For CaO (rock salt), the strain along [110] under uniaxial stress is varied until the volume per atom reaches 13.709 Å³ within 0.020 Å³, with each run calculated by PET-OMAD-S in UPET. The choice is limited to -2.4, -1.2, 0, +1.2 and +2.4 %, because runs were possible only at these settings.

At 0 %, the first calculation gives 13.533 Å³. Up to this point the value was too low. It is known that stretching a crystal usually gives it more volume, so the search moved to +1.2 % and obtained 13.623 Å³. A straight line through the last two runs reaches the target at about +2.3 %. The nearest available setting is +2.4 %, which gives 13.714 Å³. This result, 13.714 Å³ at +2.4 %, lies close enough to 13.709 Å³, and the search stops here.

All of these runs are collected in the following table in the order they were carried out.

| strain (%) | volume per atom (Å³) |
|---|---|
| 0 | 13.533 |
| 1.2 | 13.623 |
| 2.4 | 13.714 |